## Picking a crystal with a given minimum direct gap from crystals that contain magnesium

Which of these 14 crystals that contain magnesium reaches a minimum direct gap of 2.49 eV (within 0.10 eV)? We check one candidate after another with HSE06 calculations in the unnamed plane-wave code. These calculations start from structures that had already been relaxed with PBE.

Here are the candidates with their known mean atomic mass:

```
candidate	structure	mean atomic mass (u)
Mg7HgSe2S6	Cm	45.1
MgZn3Se2S2	P3m1	55.3
MgZn3Cd2O6	C2	45.1
Mg3CdGe4O8	Pm	37.7
MgZnO2	P-4m2	30.4
Mg4Ta2O9	P-3c1	40.2
Mg2ZrTiO6	I4/m	28.4
Mg4Sb2O9	P-3c1	32.3
Mg2ZnCdO4	Amm2	36.3
MgSnO3	R-3	38.2
MgSnO2	Imma	43.8
Li6MgO4	P6_3mc	11.8
Ba2MgTeO6	Fm-3m	52.3
MgAlInO4	R3m	32.9
```

To choose among the candidates, we lean on earlier results for crystals that contain magnesium. In those, a higher mean atomic mass mostly came with a smaller minimum direct gap.

The first candidate, Li6MgO4, gives 5.92 eV. Too high, so the next candidate should have a higher mean atomic mass. We take Mg7HgSe2S6 (45.1 u) and get 2.84 eV. From the last two results, a straight line suggests a mean atomic mass of about 48.9 u. Among the remaining crystals, Ba2MgTeO6 with 52.3 u is closest. It gives 3.53 eV. The result for Ba2MgTeO6 went the wrong way, so the mean atomic mass alone does not decide it. We continue with the search. To bring the value down, we choose a crystal with a higher mean atomic mass, namely MgZn3Se2S2 (55.3 u). The result is 2.55 eV. The result falls inside the tolerance, so this crystal is the one we were after.